Adjustment of pressure to reach the required minimum direct gap of H11C23S2O2F5 (P-1)

At which pressure does the minimum direct gap of H11C23S2O2F5 (P-1) come to 1.528 eV, within 0.007 eV? Calculations with rVV10 in the unnamed code answer this. The set of permitted settings is 0, 0.5, 1, 1.5 and 2 GPa. Runs outside this set are not possible.

At 0 GPa, the first result is 1.575 eV.

The extreme setting used first gave a value above the target, so the search continues on one side only, with 1 GPa. The result is 1.513 eV.

Between 0 GPa and 1 GPa the result crosses the target. The run at 0.5 GPa gives 1.550 eV.

The results for the adjacent settings 0.5 GPa and 1 GPa enclose 1.528 eV, yet each lies outside the tolerance. The closest result belongs to 1 GPa and amounts to 1.513 eV. Joining the two results by a straight line gives an estimate of about 0.80 GPa for the target.